## Search over share of Ge replaced by Zr for a target volume per atom in Si3Ge3N8 (R-3m)

We look for the share of Ge replaced by Zr that gives Si3Ge3N8 (R-3m) a volume per atom of 11.1 Å³, to within 0.1 Å³, using PET-OMat-S in UPET. The only settings we can calculate are 0, 33.3, 66.7 and 100 %.

Starting point 0 %. Result: 9.3 Å³. The first run uses a setting at the edge of the range and falls short. With settings left on one side only, the search moves to 33.3 %, which yields 10.0 Å³. We fit a straight line to the last two runs, which hits the target near 86 %. The run at 100 %, closest to that, gives 11.1 Å³. The result falls within the tolerance, and the search ends.